# Finding the strain along [0001] under uniaxial stress that gives NiSb (NiAs type) a chosen uniaxial stress

At what strain along [0001] under uniaxial stress does the uniaxial stress of NiSb (NiAs type) come to −1.531 GPa, within 0.300 GPa? Calculations with PBEsol in VASP answer this. The available settings are limited to -2, -1, +1 and +2 %.

Starting at −2 %, the result is −2.928 GPa. Our current value is too low, and more stretching needs more tensile stress. The search therefore moves to −1 %, which gives −1.420 GPa. The result is close enough to the target, so we are done after two runs.